The search covers 11 crystals that contain sulfur. Target: a minimum direct gap of 3.995 eV, within 0.100 eV. Each candidate is calculated in turn, with GLLB-SC in GPAW. Structure relaxation used a different method: PBEsol. The table below gives the known mean atomic mass of each candidate.

| candidate | mean atomic mass (u) |
|---|---|
| MgZn5S6 (P3m1) | 45 |
| Mg3HgSeS3 (P3m1) | 56 |
| ZrSO (P2_13) | 46 |
| CdPbS2O6 (Pm) | 48 |
| ZrSn3S8 (R-3m) | 59 |
| Zn2HgSeS2 (Imm2) | 79 |
| Hf2SN2 (P-3m1) | 83 |
| MgZn2SeS2 (P3m1) | 50 |
| Zn3Bi2S2Cl8 (C2/m) | 64 |
| ZrSnS4 (Imma) | 56 |
| Sn4TeS7 (R3m) | 69 |

For crystals that contain sulfur, mean atomic mass and minimum direct gap tend to move in opposite directions. Earlier results show a higher mean atomic mass mostly paired with a smaller minimum direct gap. This steers the choice.

The opening candidate, Sn4TeS7, yields 0.816 eV. Too low. MgZn5S6, with a lower mean atomic mass of 45 u, comes next. It yields 3.947 eV. The result for MgZn5S6 is 3.947 eV, which meets the target. The search is done.